### Finding the strain along [001] under uniaxial stress that gives SiGe5N8 (Pm) the wanted uniaxial stress

This search looks for the strain along [001] under uniaxial stress that gives SiGe5N8 (Pm) a uniaxial stress of 1.8 GPa, within 0.4 GPa. All runs use MACE-MPA-0 in MACE 0.3.16. Runs can only be done at the following settings: -2, -1, +1 and +2 %.

Starting at +2 %, we get 3.5 GPa. We know that more stretching needs more tensile stress. With the current value too high, that points toward +1 %, which comes out at 1.6 GPa. The target of 1.8 GPa is met within the tolerance, and the search ends here. If we interpolate between the runs, the value would be exactly 1.8 GPa at about +1.11 %.